Tuning the transverse strain of TaWSi4 (C2/m) by strain along [100] under uniaxial stress

We search for the strain along [100] under uniaxial stress that brings the transverse strain of TaWSi4 (C2/m) to −0.46 %. The tolerance is 0.10 %. All runs use SevenNet-l3i5 in SevenNet. The runs are limited to -3, -1.5, +1.5 and +3 %.

A run at −1.5 % comes first. It gives 0.50 %.

The current value is too high. The next setting follows from physics, because a crystal that is stretched in one direction usually shrinks across it. We choose +3 %. It yields −0.91 %.

Drawing a straight line through the last two results gives about +1.6 %. The nearest setting we can use is +1.5 %. There the value is −0.46 %.

This result meets the target. The search stops after three runs.